The question is which biaxial strain in the (001) plane brings the density of BaSrIrO4 (I4mm) to 7.446 g/cm³, within 0.020 g/cm³. Calculations with MACE-MPA-0 in MACE answer it. The available settings are limited to -1.2, 0, +1.2 and +2.4 %.

The search begins at +2.4 %, with a result of 7.324 g/cm³. The value is too low. Since stretching a crystal usually lowers its density, the next setting is 0 %, which gives 7.554 g/cm³. A straight line through the last two runs reaches the target at about +1.1 %. The nearest available setting, +1.2 %, gives 7.439 g/cm³. The target is 7.446 g/cm³, and this result is within tolerance. The search ends after three runs.